The aim is to find, among 14 crystals of space group P3m1, one whose minimum optical phonon frequency equals 52.4 cm⁻¹ within 5.0 cm⁻¹. Candidates are calculated one at a time with PBE, using Quantum ESPRESSO. Earlier calculations provide the bulk modulus of each candidate, listed as follows.

| candidate | bulk modulus (GPa) |
|---|---|
| MgGeN2 | 127.4 |
| TiSi3C4 | 192.2 |
| ZnSiN2 | 167.9 |
| Mg3Te2Se | 36.8 |
| YScGaN3 | 179.1 |
| AlGa2AsP2 | 73.4 |
| Si5SnC6 | 191.8 |
| MgHgO2 | 89.6 |
| YScInN3 | 169.5 |
| Be3HgS4 | 76.6 |
| AlGa2P3 | 78.7 |
| Ca2Zn2SeS3 | 46.0 |
| Al3SbAsP | 63.2 |
| BeCd2SeS2 | 57.2 |

The choice of candidates follows a trend from earlier results for crystals of space group P3m1: a higher bulk modulus mostly comes with a higher minimum optical phonon frequency. We start with AlGa2P3, which gives 74.3 cm⁻¹. Being above the target, the result calls for a lower bulk modulus. The next candidate, Ca2Zn2SeS3 at 46.0 GPa, gives 12.3 cm⁻¹. A straight line through the two most recent results meets the target at a bulk modulus near 67.1 GPa. The nearest remaining candidate, Al3SbAsP with 63.2 GPa, gives 55.9 cm⁻¹. This matches the target of 52.4 cm⁻¹, so the search ends with this crystal.